This page records a search among 13 crystals that contain caesium for a volume per atom of 49.09 Å³ (tolerance 1.00 Å³). Calculations were done one by one with r2SCAN in the unnamed code.

Known mean atomic mass of the candidates:

```
candidate,mean atomic mass (u)
CsLiMoO4 (F-43m),42.8
CsLiTaNbO6 (R3m),51.0
Cs2Pb2I5Br (I4/mmm),139.5
CsRbPtCl6 (F-43m),69.6
Cs3Na2Br5 (I4/mmm),84.4
Cs2BiSbTe4 (C2/m),138.4
Cs4GeSnCl12 (R-3m),63.8
CsKPdBr4 (Pmmm),85.4
Cs2TiI5Br (I4mm),114.2
CsSn2Cl5 (I4/mcm),68.4
Cs2Pb2IBr2Cl3 (Pmm2),107.3
Cs2Ba2Br3Cl3 (Pmm2),88.7
CsAsH2O4 (P2_1/m),34.2
```

The choice follows a trend seen earlier among crystals that contain caesium, where a higher mean atomic mass mostly goes with a larger volume per atom.

1. The first candidate is CsLiTaNbO6, and its volume per atom comes out as 13.60 Å³.
2. Below the target, so I went to a higher mean atomic mass. Cs2Pb2I5Br (139.5 u) gives 49.35 Å³.

That matches the target of 49.09 Å³ within the tolerance, so this crystal is the one, found after two runs.